I look among 10 crystals that contain tantalum for one with a density of 5.08 g/cm³, within 0.20 g/cm³. Each candidate is calculated separately with vdW-DF-cx in SIESTA.

I list the known mean atomic mass for each candidate here.

```
candidate   structure  mean atomic mass (u)
TaVWP3             Cm                    85
Cs3TaO8         I-42m                    59
ZrTa3Si3Ge         Pm                    99
TaMo        CsCl type                   138
TaCu3S4         P-43m                    62
Zr2TiTaSi4         Pm                    65
ZrTaC2          P-3m1                    74
ZrTaSi2Ge2         C2                    79
TaAgS3            R3c                    77
TaPtSnS6         P3m1                    76
```

In earlier results for crystals that contain tantalum, the mean atomic mass and the density mostly rise together: a higher mean atomic mass usually means a higher density. I let this guide the search.

My first calculation is for ZrTaC2, which gives 10.35 g/cm³. This is too high, so I take a crystal with a lower mean atomic mass next: Cs3TaO8, whose mean atomic mass is 59 u. It gives 5.24 g/cm³. This is the crystal I was after, which ends the search.